**Worked example: the biaxial strain in the (001) plane at which SrNb2PbO6 (P4/mmm) reaches a given density**

For SrNb2PbO6 (P4/mmm) we seek the biaxial strain in the (001) plane that brings its density to 6.860 g/cm³, allowing a tolerance of 0.010 g/cm³. The calculations are run with SevenNet-l3i5 in SevenNet. We are restricted to the settings 0, +1, +2 and +3 %, since runs are possible at these and at no others.

At 0 % the calculation gives 6.955 g/cm³.
It is known that stretching a crystal usually lowers its density. With the present result too high, that points us towards +1 %, and the calculation there gives 6.856 g/cm³.
The value is now close enough to 6.860 g/cm³, and no further runs are needed.
To hit 6.860 g/cm³ exactly, interpolation between the runs points to a setting of about +0.96 %.